**Finding the pressure that gives MgZn5O6 (R3) the wanted lattice parameter c**

The question here is at which pressure the lattice parameter c of MgZn5O6 (R3) reaches 15.7376 Å, within 0.0100 Å. We answer it with PBE calculations in Quantum ESPRESSO 7.5. The available settings are 0, 2, 4 and 6 GPa, and no others can be run.

We start at 0 GPa and get 15.8248 Å.
So far the result is too high. The physics helps here: pressure usually shortens the lattice parameters. Following that, we go to 2 GPa, which gives 15.7408 Å.
This falls inside the tolerance, so the search is finished.